## Locating a specified mean nearest-neighbour distance among crystals of four elements

Target: a mean nearest-neighbour distance of 1.98 Å, within 0.03 Å, among 11 crystals of four elements. Each candidate is calculated with SevenNet-l3i5 in SevenNet, one after the other.

The known mean atomic mass of the candidates is as follows.

<table>
<tr><th>candidate</th><th>structure</th><th>mean atomic mass (u)</th></tr>
<tr><td>AlGa3PN3</td><td>Pm</td><td>39</td></tr>
<tr><td>Ta2W2Si7Ge</td><td>Imm2</td><td>83</td></tr>
<tr><td>Lu2ScAlO6</td><td>R-3</td><td>52</td></tr>
<tr><td>CsKSiF6</td><td>F-43m</td><td>35</td></tr>
<tr><td>TaNb2CN2</td><td>I4mm</td><td>68</td></tr>
<tr><td>MnFe2CoGe2</td><td>P3m1</td><td>62</td></tr>
<tr><td>RuMo3CN3</td><td>P3m1</td><td>55</td></tr>
<tr><td>Cd2Sn2TeS3</td><td>Pmmm</td><td>86</td></tr>
<tr><td>ZrSiN2O</td><td>Cc</td><td>33</td></tr>
<tr><td>GaInSbAs</td><td>R3m</td><td>95</td></tr>
<tr><td>NaLiB2C2</td><td>P-3m1</td><td>13</td></tr>
</table>

Earlier results for crystals of four elements show that those with a higher mean atomic mass mostly have a larger mean nearest-neighbour distance. The search uses this to choose the next candidate.

For TaNb2CN2, the first candidate, the result is 2.18 Å. The result lies above the target. Next is RuMo3CN3, whose mean atomic mass of 55 u is lower, and the calculation gives 2.12 Å. From the last two results, a linear estimate puts the target at about 25 u in mean atomic mass. Among those left, ZrSiN2O is nearest at 33 u, and its result is 1.74 Å. The linear estimate from the last two results is a mean atomic mass of about 47 u. The closest remaining candidate is Lu2ScAlO6, with 52 u. It gives 2.00 Å. This crystal meets the target of 1.98 Å, found after four runs.